The task: find the share of Rb replaced by Cs at which RbH (rock salt) has a density of 3.42 g/cm³, give or take 0.04 g/cm³. Each trial is a PBEsol calculation run in the unnamed code. Only the settings 0, 25, 50, 75 and 100 % are open to us, so we work with these.

Our first try is at 25 %, and it comes out at 2.98 g/cm³. The value is below the target, but a single run does not show the direction. A second run at 75 % gives 3.42 g/cm³. That is within the tolerance of the target, so no further runs are needed.